The question here is which of 9 crystals that contain zinc has a longitudinal speed of sound of 4.518 km/s, within 0.100 km/s. The longitudinal speed of sound is calculated for one candidate at a time with PET-OMat-S in UPET.

For each candidate, the mean nearest-neighbour distance is known from previous calculations. The values are as follows.

```
candidate	structure	mean nearest-neighbour distance (Å)
Cs3K3ZnSe4	P6_3mc	3.034
HfZnCu2S4	I-4	2.340
Zn2Ru4GeSn	P4/mmm	2.646
CdZnS2	R3m	2.411
ZnCo3N	Pm-3m	2.027
ZnCd2C3N6	C2/m	1.512
MgZnCd2Se4	Cm	2.566
NbZn2Fe	P4/mmm	2.658
Mg3ZnSi2Ge2N8	P1	1.863
```

Earlier results for crystals that contain zinc indicate that a larger mean nearest-neighbour distance mostly goes with a lower longitudinal speed of sound, and the workflow uses this to choose among the candidates.

Starting the search, Cs3K3ZnSe4 is calculated first and gives 2.626 km/s. This is too low, so the next candidate should have a smaller mean nearest-neighbour distance. The choice is CdZnS2, whose mean nearest-neighbour distance is 2.411 Å, and it gives 4.561 km/s. This crystal is therefore the one the search was looking for, and the search ends after two runs.